For Sc2FeBiO6 (Cm), we look for the biaxial strain in the (001) plane giving a density of 4.290 g/cm³, accepting results within 0.010 g/cm³. The calculations use PET-OMat-S in UPET 0.3.1. The workflow supports runs at the following settings only: -2, -1, 0, +1 and +2 %.

At 0 %, the initial run yields 4.164 g/cm³. At this point the result is too low. It is known that stretching a crystal usually lowers its density, so the search moves to −1 %, obtaining 4.226 g/cm³. The last two runs, joined by a straight line, point to about −2.0 %. Running at the nearest available setting, −2 %, gives 4.288 g/cm³. With this value inside the tolerance, the workflow finishes.